The mean nearest-neighbour distance of GaAl3N4 (P-43m) is to reach 1.9011 Å, within 0.0007 Å, by a suitable choice of shear strain between [001] and [110]. Calculations with CHGNet 0.3.0 in the chgnet package find it. We may compute the crystal at 0, +1.8, +3.6 and +5.4 % and at no other setting.

Start at 0 %: the result is 1.9141 Å. Since the first run sat at the end of the range and came out too high, the search can move in one direction only. Step: +1.8 %, giving 1.9092 Å.

Drawing a straight line through the last two points puts the target near +4.8 %. We run the nearest setting, +5.4 %, and get 1.9006 Å. This is within the tolerance, and the search stops here, after three runs.